# The bulk modulus of crystals that contain nitrogen and the search for a target value

Among 11 crystals that contain nitrogen, one with a bulk modulus of 118 GPa (tolerance 5 GPa) is sought. Each candidate is calculated in turn with GFN1-xTB in tblite. Each candidate's volume per atom, taken from earlier calculations, is listed below.

| candidate | volume per atom (Å³) |
|---|---|
| ScGa5N6 (Cm) | 12.345 |
| V4CN3 (Pm-3m) | 8.431 |
| Si5SnN8 (I-4) | 10.915 |
| TiIn3N4 (Pm-3m) | 12.016 |
| Al4AsP2N (R3m) | 19.268 |
| Ga3BiN4 (Pm) | 14.392 |
| AlIn3P3N (P3m1) | 22.898 |
| Ti7MoN8 (P2/m) | 9.233 |
| Ga2In2AsN3 (Pm) | 16.957 |
| In6P5N (C222) | 24.931 |
| Si2PbN4 (P2_1/m) | 13.731 |

Among crystals that contain nitrogen, a larger volume per atom has mostly gone with a lower bulk modulus in earlier results, and the choice follows this.

For V4CN3, tried first, the bulk modulus comes out at 183 GPa. To come down, the search turns to a larger volume per atom: Ga3BiN4 (volume per atom 14.392 Å³) yields 93 GPa. A linear estimate places the target near a volume per atom of 12.736 Å³. Of the remaining candidates, ScGa5N6 (12.345 Å³) is closest and yields 103 GPa. The last two results, joined by a straight line, point to a volume per atom near 9.275 Å³. Ti7MoN8, at 9.233 Å³, comes nearest and gives 193 GPa. Linear estimate from the last two results: volume per atom about 11.826 Å³. Closest remaining: TiIn3N4 at 12.016 Å³, result 117 GPa. This crystal is therefore the answer, found after five runs.